Our target is a density of 2.165 g/cm³ for FeC5O5 (C2/c), within 0.030 g/cm³, and the setting to vary is the pressure. Each run is a PET-OMAD-S+D3(BJ) calculation in UPET. The calculations can only be run at a fixed set of settings, however: 0, 1.5, 3 and 4.5 GPa.

Starting at 0 GPa, we obtain 1.916 g/cm³.

Because pressure raises the density, a value that is too low points towards 3 GPa. Running that setting yields 2.330 g/cm³.

On a straight line through the last two points, the target falls at about 1.8 GPa. The closest setting we can use is 1.5 GPa, and it yields 2.180 g/cm³.

The result is within the tolerance, so the search finishes after three runs.